A maximum zone-centre phonon frequency without LO shift of 716.2 cm⁻¹, within 20.0 cm⁻¹, was sought among 11 crystals of space group P6_3/mmc by calculating one candidate at a time with PBE in CP2K. The volume per atom of each candidate, as known from earlier calculations, is listed in the following table.

| candidate | volume per atom (Å³) |
|---|---|
| Ba3BiP | 43.46 |
| ScInSe3 | 27.53 |
| WMoN2 | 10.12 |
| OsB2 | 9.07 |
| MoP2 | 16.69 |
| GaCuO2 | 11.55 |
| Ba3BiAs | 45.04 |
| La2Ge | 29.49 |
| TaGe | 22.21 |
| La2Pb | 34.04 |
| La2Sn | 33.14 |

Earlier results for crystals of space group P6_3/mmc show that those with a larger volume per atom mostly have a lower maximum zone-centre phonon frequency without LO shift. This relation was used to guide the choice of candidates.

1. The calculation for La2Ge, taken first, gave 142.5 cm⁻¹.
2. This result is too low, so a candidate with a smaller volume per atom was taken next: OsB2, with a volume per atom of 9.07 Å³. It gave 711.6 cm⁻¹.

Since the result corresponds to the target of 716.2 cm⁻¹, this crystal was taken as the one sought.